Among 10 crystals of space group C2, the search is for a crystal with a mean nearest-neighbour distance of 2.1832 Å, within 0.0300 Å, and the candidates are taken one by one and calculated with PET-OMAD-S using UPET. For all candidates the mean atomic mass is known in advance, as the following table shows.

```
candidate,mean atomic mass (u)
Ti2SiGe3,56.95
Ti2WSi3Ge3,64.64
ZnCu4HgSi2Se8,75.51
Zn4SiSn3P8,55.85
Al3GaAg4S8,52.41
Ta2Pb3O8,85.50
Zr2HfO6,50.77
Sc2GaInN4,41.31
SnPbSeS,109.24
ScInCu2W4O16,53.26
```

Earlier results for crystals of space group C2 show that those with a higher mean atomic mass mostly have a larger mean nearest-neighbour distance, and this trend guides the choice of candidates. Starting with ZnCu4HgSi2Se8, the calculation gives a mean nearest-neighbour distance of 2.3626 Å. The result is too high, so a candidate with a lower mean atomic mass is needed, and Ti2WSi3Ge3, at 64.64 u, gives 2.5746 Å. The result for Ti2WSi3Ge3 moved away from the target, contrary to the rule of thumb, which shows that the mean atomic mass is not all that counts. The search nevertheless continues. Because the value exceeds the target, Sc2GaInN4 is tried next, since its mean atomic mass of 41.31 u is lower. It returns 2.1884 Å. This is accordingly the crystal that the search set out to find.